Finding a wanted band gap among crystals that contain gallium

Among 15 crystals that contain gallium, I look for one with a band gap of 4.26 eV, allowing 0.20 eV either way. Each candidate is calculated separately with r2SCAN+rVV10 in the unnamed code. The geometries were fixed in advance by a relaxation with r2SCAN, and these calculations used them as they were. As a guide, here is the known mean atomic mass of each candidate.

| candidate | structure | mean atomic mass (u) |
|---|---|---|
| Al2Ga3As5 | R3m | 63.77 |
| Sc7Ga5Ge6O30 | P1 | 32.90 |
| GaIn3Se4 | Cmmm | 91.26 |
| AlGa4N5 | R3m | 37.59 |
| Ga5As2P2N | R3m | 57.44 |
| GaNiPdAs | Pmn2_1 | 77.44 |
| Ga2GeO5 | C2/c | 36.51 |
| Al2Ga3P5 | R3m | 41.80 |
| Sc4Ga2Ge3O15 | Cc | 32.38 |
| NbGaO4 | C2/m | 37.77 |
| Al2Ga2AsP3 | Cm | 45.16 |
| GaIn3P4 | Cm | 67.26 |
| ScGa11Ge6O30 | P1 | 35.99 |
| GaInAg2Se4 | I-4 | 89.52 |
| Al3GaAsP3 | Cm | 39.81 |

Earlier results on crystals that contain gallium link a higher mean atomic mass to a smaller band gap in most cases, and I rely on that when picking candidates.

For ScGa11Ge6O30, the first crystal I calculate, the result is 3.42 eV. To bring the value up, I go to a crystal with a lower mean atomic mass: Sc4Ga2Ge3O15 (32.38 u). It gives 4.31 eV. That matches the target of 4.26 eV, and I stop after two runs.